We look for the share of Se replaced by As that gives Cu2Se (Cmcm) a lattice parameter a of 4.037 Å, within 0.006 Å, using PBE calculations in the unnamed code. For this exercise, the available settings are limited to 0, 6.25, 12.5 and 25 %.

Starting at 0 %, the result is 4.081 Å. Since the starting setting was an extreme one and its result came out too high, the search can only move in one direction. Trying 6.25 % gives 4.056 Å.

The last two runs, joined by a straight line, point to about 11.0 %. At 12.5 %, the nearest setting available, the result is 4.025 Å. In the end, neither 6.25 % nor 12.5 % gives a result within the tolerance, although 4.037 Å lies between their results and the two settings are neighbours. The closer one is 12.5 %, at 4.025 Å. A straight line through both results hits the target near 10.1 %.